Among 11 crystals that contain sodium, we look for one with a volume per atom of 24.131 Å³, to within 0.500 Å³. Candidates are calculated one after another with PBE+D3 in VASP. Known values of the mean atomic mass for the candidates are listed here.

| candidate | mean atomic mass (u) |
|---|---|
| NaSb (P4/mmm) | 72.38 |
| NaInSe2 (R-3m) | 73.94 |
| Na2S (antifluorite) | 26.01 |
| NaBiCl2F2 (P4mm) | 56.81 |
| Na3ClO (Pm-3m) | 24.08 |
| Na2Se3 (Cmc2_1) | 56.58 |
| Na3P (P6_3/mmc) | 24.99 |
| NaF (rock salt) | 20.99 |
| NaBi (P4/mmm) | 115.98 |
| Na2O (antifluorite) | 20.66 |
| NaPb (P4/mmm) | 115.09 |

Earlier results for crystals that contain sodium show that those with a higher mean atomic mass mostly have a larger volume per atom. This guides the choice of the next candidate.

Starting with NaPb, the volume per atom comes out as 27.588 Å³.

Above the target: the next choice is NaInSe2, with a lower mean atomic mass of 73.94 u, giving 23.946 Å³.

This crystal is the one sought, and the search ends.